This page records a search for the pressure at which the band gap of BaCaHf2O6 (P4/mmm) comes to 3.72 eV, with a tolerance of 0.01 eV. All runs use PBE in the unnamed code. The runs are restricted to 0, 3, 6 and 9 GPa. No other settings can be used.

The search begins with a run at 0 GPa, giving 3.66 eV.

With the first run at the end of the available range and its result too low, the search can only move one way. Next is 6 GPa, which gives 3.72 eV. This meets the target of 3.72 eV within the tolerance, so no further runs are needed.